**Which share of In replaced by Al gives the wanted band gap for In4Sb3As (P-43m)**

At which share of In replaced by Al does the band gap of In4Sb3As (P-43m) equal 0.21 eV, within 0.04 eV? Calculations with PBEsol in VASP 6.6.1 settle it. Only 0, 50, 75 and 100 % can be used. Other settings are not available for runs.

At 100 %, the first calculation gives 0.75 eV. No setting lies past the one used first. That first value was too high. The search can therefore move in one direction only. It moves to 50 %, which gives 0.22 eV. This lies within the tolerance. The search took two runs.